## Targeting a given maximum zone-centre phonon frequency without LO shift within crystals that contain palladium

Calculations with PBEsol in the unnamed plane-wave code were performed for one candidate at a time, to identify which of 10 crystals that contain palladium has a maximum zone-centre phonon frequency without LO shift of 378.6 cm⁻¹ within 7.0 cm⁻¹.

The candidates and their known values of mean atomic mass are given in the table below.

```
candidate           mean atomic mass (u)
Hf2Al3Pd (R-3m)                     90.7
Pd8Mo (I4/mmm)                     105.3
NiCuPd4Sn2 (Pmmm)                   98.2
Ni3Pd (Cu3Au type)                  70.6
TiPdSi (P-62m)                      60.8
TiPd3Si8 (Pm-3m)                    49.3
PdPt2Sn6 (P-3m1)                   134.3
ScInPdPt (F-43m)                   115.3
Pd2Ir7 (P-31m)                     173.2
InAuPd2Sn (P3m1)                   128.7
```

For crystals that contain palladium, earlier results indicate that the maximum zone-centre phonon frequency without LO shift tends to be lower when the mean atomic mass is higher. This was used to select the next candidate.

First, InAuPd2Sn was calculated. The result is 213.8 cm⁻¹. The value lies below the target. TiPdSi, whose mean atomic mass is lower at 60.8 u, was calculated next and gives 375.8 cm⁻¹. This crystal meets the criterion, and the search stops here.